Among 11 crystals of three elements, we look for one whose maximum instantaneous d-shell moment equals 2.779 μB, within 0.050 μB, calculating one candidate after another with PBEsol+DMFT in w2dynamics 1.1.5 on the bands of Quantum ESPRESSO 7.5. A relaxation with r2SCAN precedes these calculations and supplies the crystal structures. The calculations assume a paramagnet at 600 K.

From earlier calculations, the maximum lasting d-shell moment of every candidate is already known:

| candidate | structure | max. lasting moment of a d shell (μB) |
|---|---|---|
| Ru2WMo | P4/mmm | 0.145 |
| Y2Ru2O7 | Fd-3m | 1.684 |
| TaNbB2 | P4/mmm | 0.043 |
| TiRhAs | half-Heusler | 0.006 |
| Al2NiAg | Heusler | 0.013 |
| Ga4Co3Ir | Im-3m | 0.264 |
| CuAsN2 | C2 | 0.008 |
| TiAlCu | Imma | 0.542 |
| NiAuO2 | R-3m | 1.610 |
| CoNi6Sn | P4/mmm | 1.498 |
| Fe2CoSn | F-43m | 2.562 |

Earlier results for crystals of three elements show that those with a larger maximum lasting d-shell moment mostly have a larger maximum instantaneous d-shell moment. This guides the choice of the next candidate.

1. The search begins with Ga4Co3Ir. Its maximum instantaneous d-shell moment comes out at 1.394 μB.
2. The result lies below the target. We move to a larger maximum lasting d-shell moment and take Fe2CoSn (2.562 μB), which yields 2.758 μB.

The search therefore ends with this crystal as the one sought.